The target is a Debye temperature of 214 K for BaS (rock salt), within 2 K, and the setting to be found is the share of S replaced by Se. All runs use PBEsol in Quantum ESPRESSO 7.5. The available settings are limited to 0, 25, 50, 75 and 100 %, and no runs are possible between or beyond them.

Starting at 25 %, the calculation gives 242 K. This is too high, and one run alone does not show which way to go, so a second run is made at 0 %. It gives 254 K.

The straight line through the last two points crosses the target at about 83 %. Running at 75 %, the closest available setting, gives 222 K. A linear estimate from the last two runs puts the target at about 94 %. We run the nearest available setting, 100 %, and get 214 K. The value falls within the tolerance of the target, which completes the search in four runs.